# Choice of strain along [010] under uniaxial stress for a target volume per atom of BN (Fmm2)

Target: a volume per atom of 9.46 Å³ for BN (Fmm2), within 0.02 Å³. The strain along [010] under uniaxial stress is varied, and each run is calculated with GFN1-xTB in tblite 0.8.0. The available settings are limited to -2, -1, 0, +1 and +2 %.

A first run at +1 % gives 9.38 Å³. The value so far is too low. Since stretching a crystal usually gives it more volume, the next setting is +2 %, which gives 9.47 Å³. The result is within tolerance, which ends the search after two runs. Between the runs, the interpolated setting for exactly 9.46 Å³ is about +1.89 %.